For TiNi2RuSi8 (P2/m), the task is to find the pressure at which the lattice parameter c comes to 7.4166 Å, give or take 0.0040 Å. The runs were done with PBEsol in VASP. Since the calculations can only be done at 0, 2, 4 and 6 GPa, the question really comes down to which of these settings gets closest.

A first run at 0 GPa gives 7.4740 Å. The current result is too high, and pressure usually shortens the lattice parameters. Putting those two together, the next setting to try was 4 GPa. It gave 7.4180 Å. That is close enough to 7.4166 Å, so no further runs were needed.